This search looks for a band gap of 3.4 eV, within 0.1 eV, among 14 crystals that contain selenium, calculating one candidate at a time with PBE0@PBE in GPAW. Before these calculations, all structures had been relaxed with PBEsol.

The mean atomic mass is already known for every candidate:

| candidate | structure | mean atomic mass (u) |
|---|---|---|
| Zn6Te5Se | P-4m2 | 92.4 |
| Mg3Zn6Cd3Se8S4 | Cm | 65.1 |
| NaSbSe2 | R-3m | 75.7 |
| TaNbSe5 | Pmm2 | 95.5 |
| Cd6TeSe5 | R3 | 99.7 |
| Ag2H6SeSO10 | P1 | 24.6 |
| GaTlTeSe | P4_2/mcm | 120.2 |
| Zn10TeSe8S | Cm | 72.3 |
| Y2CdSe4 | spinel | 86.6 |
| Zn6Te4SeS | P-4m2 | 84.5 |
| KLiTaNbSe6 | R3 | 79.4 |
| MgZnSe2 | P3m1 | 61.9 |
| Cd3TeSe2 | P3m1 | 103.8 |
| SeICl | R-3 | 80.4 |

The choice draws on earlier results for crystals that contain selenium: there, a higher mean atomic mass usually comes with a smaller band gap. The first run, on Mg3Zn6Cd3Se8S4, yields 2.9 eV. This is too low, so the next candidate has a lower mean atomic mass: MgZnSe2, at 61.9 u. It gives 3.4 eV. With this result, the crystal sought is found after two runs.